Which of 11 films with (11-20) faces has an electron affinity of 4.776 eV, within 0.040 eV? To find out, the electron affinity is calculated with PBE+D3(BJ) in VASP, one candidate at a time. The atomic positions and cell shapes were taken from r2SCAN relaxations done beforehand.

Each candidate's band gap has been calculated before. The values are as follows.

| candidate | crystal structure | film | band gap (eV) |
|---|---|---|---|
| Al4Sb3As(11-20) | R3m | 8.5 Å | 0.9 |
| AlGa2InSb4(11-20) | R3m | 11.0 Å | 0.6 |
| Al4GaSb5(11-20) | R3m | 8.7 Å | 0.8 |
| GaAs(11-20) | wurtzite | 10.2 Å | 1.3 |
| GaInAs2(11-20) | R3m | 12.5 Å | 0.7 |
| InN(11-20) | wurtzite | 5.4 Å | 0.4 |
| AlInSbP(11-20) | R3m | 8.6 Å | 1.1 |
| MgZnSe2(11-20) | P3m1 | 10.4 Å | 2.3 |
| Ga2BAs3(11-20) | P3m1 | 7.7 Å | 0.8 |
| Hg3TeS2(11-20) | P3m1 | 6.6 Å | 0.8 |
| KSrCO3F(11-20) | P-6m2 | 13.1 Å | 3.6 |

A pattern from earlier results for films with (11-20) faces helps here: those whose band gap is larger mostly have an electron affinity that is smaller.

1. We begin with Ga2BAs3(11-20). Its electron affinity comes out as 4.210 eV.
2. The value is below the target, so the next choice is AlGa2InSb4(11-20), with a smaller band gap of 0.6 eV, and it gives 4.002 eV.
3. Contrary to the rule of thumb, AlGa2InSb4(11-20) lands further from the target, a sign that band gap alone does not decide the outcome. We go on. Since the result is too low, the search turns to InN(11-20), whose band gap is smaller at 0.4 eV. Its result is 4.783 eV.

That is close enough to the target to end the search, after three runs, with this crystal.